Searching crystals of space group P-4m2 for a crystal with a chosen maximum zone-centre phonon frequency without LO shift

Among 12 crystals of space group P-4m2, the search looks for one whose maximum zone-centre phonon frequency without LO shift comes to 385.8 cm⁻¹, give or take 20.0 cm⁻¹, calculating candidates one by one with PBEsol in Quantum ESPRESSO.

What earlier calculations tell us about the bulk modulus of the candidates is summarised in this table.

```
candidate   bulk modulus (GPa)
GaAl3As4                  71.6
Cd2TeS                    50.0
In2SbAs                   48.8
ScAl2Ga3N6               183.5
B2AsP                    155.4
Ti2Pt2SiGe               174.7
ScIn5N6                  137.9
MgCuO2                   124.4
ZnCdSe2                   58.1
Al2TeC                    92.7
B2SbAs                   119.6
Ge2SnPb                   46.3
```

Earlier results for crystals of space group P-4m2 offer a useful guide: among them, a higher bulk modulus mostly goes with a higher maximum zone-centre phonon frequency without LO shift. That pattern shapes the choice of which candidate to try.

The calculation begins with Ge2SnPb and returns 211.6 cm⁻¹.

That is too low, so the next candidate should have a higher bulk modulus: GaAl3As4, with 71.6 GPa. It gives 385.3 cm⁻¹.

That is within the tolerance, so this crystal is the one the search was looking for, found after two runs.